The task is to find the pressure at which W2Mo2Se5S3 (P3m1) has a maximum zone-centre phonon frequency without LO shift of 455.8 cm⁻¹, within 1.0 cm⁻¹, using PBE+D3(BJ) in the unnamed code. The choice is limited to 0, 2, 4, 6 and 8 GPa, since runs are possible only there.

A first run at 0 GPa yields 435.5 cm⁻¹. Too low at the end of the range: the first run leaves only one side to search. Running 4 GPa next gives 446.2 cm⁻¹.

A linear estimate from the last two runs puts the target near 7.6 GPa. The closest available setting is 8 GPa, which gives 455.6 cm⁻¹. This meets the target: at 8 GPa the value is 455.6 cm⁻¹, found after three runs.